The task is to find which of 14 crystals of four elements has a density of states near the Fermi level of 0.249 states/eV per atom, within 0.020 states/eV per atom. Single-candidate runs with GFN1-xTB in tblite are used.

Each candidate is listed with its mean atomic mass, which is already known.

```
candidate	structure	mean atomic mass (u)
TaSi3Ge3C	Cm	61.89
TaSi4Ge4C	Imm2	59.58
Si4Ge2PbC3	R3m	50.08
TaSi3Ge3C	P3m1	61.89
TiMoSe2S2	P-6m2	60.98
Si3Ge2PbC2	Pmm2	57.59
Nb2Mo2Se5S	Pm	80.46
Si3Ge2PbC2	Cmm2	57.59
Si4GeSnC4	Imm2	35.17
Si3Ge3SnC	Pmm2	54.11
Si4Ge2SnC3	Imm2	41.23
Si3Ge3PbC	R3m	65.17
AlB3PN3	P3m1	16.55
NbMo2Se3S3	P3m1	68.66
```

The selection uses a trend seen in earlier results for crystals of four elements: a higher mean atomic mass mostly comes with a higher density of states near the Fermi level.

The first candidate is TaSi3Ge3C (P3m1). Its density of states near the Fermi level comes out as 0.414 states/eV per atom.

The result is too high. Si4Ge2PbC3, with a lower mean atomic mass of 50.08 u, follows and gives 0.155 states/eV per atom.

A straight line through the last two results puts the target at a mean atomic mass of about 54.37 u. Of the remaining candidates, Si3Ge3SnC comes nearest (54.11 u). It gives 0.113 states/eV per atom.

For Si3Ge3SnC the value departs from the target despite its mean atomic mass. Factors other than mean atomic mass play a role, and the search goes on. Since the result falls short of the target, the search turns to TiMoSe2S2, whose mean atomic mass is higher, at 60.98 u. Its result is 0.529 states/eV per atom.

Too high. Moving to a lower mean atomic mass, Si3Ge2PbC2 (Pmm2) (57.59 u) is calculated next and gives 0.248 states/eV per atom.

Si3Ge2PbC2 (Pmm2) gives 0.248 states/eV per atom and so meets the target.